# Crystals of four elements: screening by formation energy

The aim is to find which of 16 crystals of four elements has a formation energy of -2.02 eV/atom, within 0.10 eV/atom. The formation energy is calculated for one candidate at a time with PBE in VASP 6.6.1.

For each candidate, the mean atomic mass is known in advance. The values are:

<table>
<tr><th>candidate</th><th>structure</th><th>mean atomic mass (u)</th></tr>
<tr><td>YCr2BiO6</td><td>R3</td><td>49.8</td></tr>
<tr><td>Ca2NbSbO6</td><td>P4/mmm</td><td>39.1</td></tr>
<tr><td>TiCoCuPd</td><td>P4mm</td><td>69.2</td></tr>
<tr><td>LaTm2Co4Si4</td><td>Immm</td><td>75.0</td></tr>
<tr><td>MgCd5Se3S3</td><td>P3m1</td><td>76.6</td></tr>
<tr><td>HfTa2ZnO8</td><td>P2</td><td>61.1</td></tr>
<tr><td>Cr4CoRu3Pb4</td><td>Imm2</td><td>116.6</td></tr>
<tr><td>AlIn5Sb4As2</td><td>P3m1</td><td>103.2</td></tr>
<tr><td>CeTi2Si2Sb</td><td>P4mm</td><td>69.0</td></tr>
<tr><td>MgSn2PbO6</td><td>R3</td><td>56.5</td></tr>
<tr><td>Tl3SeS2N</td><td>Cm</td><td>110.0</td></tr>
<tr><td>Sr2ZrHfS6</td><td>P-3m1</td><td>63.7</td></tr>
<tr><td>Fe4Co2NiPt</td><td>C2/m</td><td>74.4</td></tr>
<tr><td>NaZn2CuH6</td><td>Fm-3m</td><td>22.3</td></tr>
<tr><td>FeAgC2O6</td><td>R-3</td><td>28.4</td></tr>
<tr><td>Cd6Te3Se2S</td><td>Cm</td><td>103.9</td></tr>
</table>

For crystals of four elements, a higher mean atomic mass has in earlier results usually been accompanied by a higher formation energy. The next candidate was selected accordingly.

The first candidate is Tl3SeS2N, with a calculated formation energy of 0.09 eV/atom.

The result lies above the target, so YCr2BiO6, whose mean atomic mass is lower at 49.8 u, is calculated next. It yields -2.04 eV/atom.

Its value lies within the tolerance, and it is thus the crystal sought.